**A search among crystals of space group Pm for a given lattice parameter b**

The target is a lattice parameter b of 4.2892 Å, within 0.0500 Å. There are 9 crystals of space group Pm to choose from. Each is calculated in turn with mBEEF in VASP. The mean atomic mass is known for all candidates. It is listed below.

| candidate | mean atomic mass (u) |
|---|---|
| Ba4ClF7 | 60 |
| Ca4ClF7 | 27 |
| Si2Ge3SnN8 | 36 |
| Mg4ClF7 | 22 |
| HfTi2NiSi4 | 56 |
| MgCd2Te3 | 105 |
| ZrHfTi2Si4 | 60 |
| Si5SnN8 | 27 |
| Cr2Pd3Pt5 | 140 |

We choose candidates using a trend in earlier results for crystals of space group Pm. In these, the lattice parameter b is mostly larger when the mean atomic mass is higher.

We start with Si5SnN8, which gives 2.9774 Å. Since the value is too low, we move to a higher mean atomic mass. The candidate is MgCd2Te3 (105 u), which gives 4.6190 Å. This is too high, so the next candidate has a lower mean atomic mass: Ba4ClF7, with 60 u. It gives 4.2679 Å. The result is close enough to the target of 4.2892 Å. This crystal is the answer, found after three runs.